Calculations with HSE06 in VASP were run to find the biaxial strain in the (110) plane that brought the density of W3MoO12 (I4mm) to 6.345 g/cm³ within 0.020 g/cm³. The available runs covered -2, -1, 0, +1 and +2 %, and nothing in between or beyond.

The first run, at 0 %, gave 6.257 g/cm³. The last result was too low. The next setting, −1 %, was chosen on the side indicated by the fact that stretching a crystal usually lowers its density. It gave 6.335 g/cm³. That value lay within the tolerance, and the search was closed.